Selection of a crystal from crystals that contain calcium by its band gap

Among 13 crystals that contain calcium, one with a band gap of 2.323 eV (within 0.100 eV) is sought. Candidates are calculated one after the other with PBEsol in FLEUR. Geometries were taken from a previous relaxation with r2SCAN. The mean atomic mass is already known for every candidate and is listed below.

\begin{tabular}{lr}
\hline
candidate & mean atomic mass (u) \\
\hline
SrCaZr2O6 (P4/mmm) & 40.6 \\
Ca3N2 (R-3c) & 29.6 \\
CaTiF6 (Fm-3m) & 25.2 \\
CaInAsO (P6\_3mc) & 61.5 \\
Ca2ZrPbO6 (Fm-3m) & 47.5 \\
CaZrPd4P4 (C2/m) & 68.1 \\
Ca2Ti2O5 (P4/mmm) & 28.4 \\
CaIn2 (P6\_3/mmc) & 89.9 \\
CaZnTe2 (P-31m) & 90.2 \\
Ca2SiGeN4 (I-4) & 29.6 \\
Sr4CaO5 (I4/m) & 47.1 \\
CaHgF4 (P4/mmm) & 52.8 \\
Ca2ZrTaO6 (P4/mmm) & 44.8 \\
\hline
\end{tabular}

Among crystals that contain calcium, band gap mostly falls as mean atomic mass rises according to earlier results. This trend was used to pick the next candidate.

Starting with Ca2ZrPbO6, a value of 2.840 eV is found.

Too high a value is obtained, so the search moves to a higher mean atomic mass. CaInAsO, at 61.5 u, gives 0.760 eV.

The linear estimate based on the last two points gives a mean atomic mass of about 51.0 u. Among the candidates not yet calculated, CaHgF4 is closest at 52.8 u. It gives 2.366 eV.

This crystal is thus the one that was sought, found after three runs.